Among 16 crystals of space group R3m, we look for a density of 8.770 g/cm³, within 0.300 g/cm³. One candidate at a time, PET-OMAD-S calculations in UPET 0.3.1 give the density.

We start from the mean atomic mass, already known for all candidates:

```
candidate    mean atomic mass (u)
Si5Ge4C                      44.3
Cd2SnPb2Se5                 115.3
InBPN                        42.7
TaNbVC2                      69.8
Li2Cd4AuPt                  106.9
Ti2NbN2                      43.3
Mg4Si3SnN8                   25.8
Ga3In4Sb7                   108.6
Sc2GaPt8Sb                  153.5
Al4InP5                      37.8
Tl3BiSe3                    151.3
Al4GaSb5                     78.6
ZnCd3TeSe3                   95.9
CdRuAsP                      79.8
Si3Sn2Pb3                   117.9
AlBSb2                       70.3
```

For crystals of space group R3m, earlier results link a higher mean atomic mass to a higher density in most cases, and we pick candidates accordingly.

1. Our first calculation, for Si3Sn2Pb3, yields 6.356 g/cm³.
2. Too low, so we pick Tl3BiSe3, with a higher mean atomic mass of 151.3 u, and get 8.576 g/cm³.

This crystal meets the target of 8.770 g/cm³, so the search ends after two runs.